### Looking through crystals of space group P-6m2 for the right density

We have 13 crystals of space group P-6m2 and want one whose density is 11.6 g/cm³, give or take 0.2 g/cm³. The density is calculated with VASP at the PBE level, one crystal at a time.

The mean atomic mass is already known for all the candidates. It is listed below.

\begin{tabular}{lr}
\hline
candidate & mean atomic mass (u) \\
\hline
Ag2Hg & 139 \\
Mg2TeS & 52 \\
BaSrMn2O6 & 43 \\
Li6SeC & 17 \\
Sc3GaN4 & 33 \\
Mn2CdTe3 & 101 \\
In2Ni3Cu & 78 \\
LiInO2 & 38 \\
AlCo6Mo & 60 \\
Y2MnCrO6 & 38 \\
KPbCO3F & 46 \\
Sc2AlAs3 & 57 \\
Pd2BiAs & 124 \\
\hline
\end{tabular}

In earlier results for crystals of space group P-6m2, the mean atomic mass and the density mostly rise together, with a higher mean atomic mass going with a higher density. This tells us which candidate to pick.

The first candidate is AlCo6Mo. Its density comes out as 8.6 g/cm³. The result is below the target, so the next candidate should have a higher mean atomic mass. We choose Mn2CdTe3, with 101 u, and get 6.6 g/cm³. This time the rule of thumb fails: Mn2CdTe3 is further from the target than before. So mean atomic mass is not all that counts, and we keep going. We are below the target, so we go to Ag2Hg, whose mean atomic mass is higher at 139 u. This gives 11.6 g/cm³. That falls within the tolerance, so the search among the crystals is complete.